The aim is to find the biaxial strain in the (111) plane at which LiCl (rock salt) has a mean nearest-neighbour distance of 2.5303 Å, to within 0.0020 Å. Calculations use PBEsol in VASP. Calculations can be done at 0, +1, +2 and +3 % only.

A first calculation at +3 % yields 2.5680 Å. So far the value is too high. We know that stretching a crystal usually moves its atoms apart. The search therefore moves to +2 % and obtains 2.5554 Å. From a straight line through the last two points, the target lies at about 0.0 %. The run at 0 % gives 2.5304 Å. This value is within the tolerance of the target. The search took three runs in total.